**Screening crystals that contain hafnium by formation energy**

Among 16 crystals that contain hafnium, we want one whose formation energy is -1.062 eV/atom, within 0.100 eV/atom. The formation energy is calculated for each candidate in turn, with PBEsol in VASP 6.6.1. The mean nearest-neighbour distance for each candidate is already known from earlier calculations:

| candidate | structure | mean nearest-neighbour distance (Å) |
|---|---|---|
| Hf2Si3Ge3C2 | R3m | 2.163 |
| ScZr3HfAlN2 | P3m1 | 2.453 |
| HfTi2Ni2Si3 | Pm | 2.371 |
| HfWO4 | Cmmm | 2.024 |
| HfSiO4 | I4_1/amd | 1.710 |
| ZrHf2B2C | P3m1 | 2.340 |
| ZrHf5N6O3 | Cm | 2.102 |
| Lu2HfB6 | R-3m | 2.064 |
| Hf2TiPb3O9 | Pm | 2.054 |
| ZrHfTiSiO8 | Imm2 | 1.877 |
| HfSiO4 | P2 | 1.709 |
| HfTaCo4Ge4 | Cmmm | 2.387 |
| Sr3HfTa2O9 | Cmmm | 2.181 |
| Sr2HfMnO6 | P4/mmm | 2.087 |
| KLaHfPbO6 | F-43m | 2.218 |
| ZrHf3S8 | P2/m | 2.500 |

For crystals that contain hafnium, earlier results point to a trend: the mean nearest-neighbour distance and the formation energy mostly rise together. So a larger mean nearest-neighbour distance suggests a higher formation energy, and we pick accordingly.

1. Starting with Sr2HfMnO6, we get a formation energy of -2.892 eV/atom.
2. Too low. Next is ScZr3HfAlN2, whose mean nearest-neighbour distance is larger at 2.453 Å, and it gives -1.096 eV/atom.

This is the crystal we were looking for, so the search stops after two runs.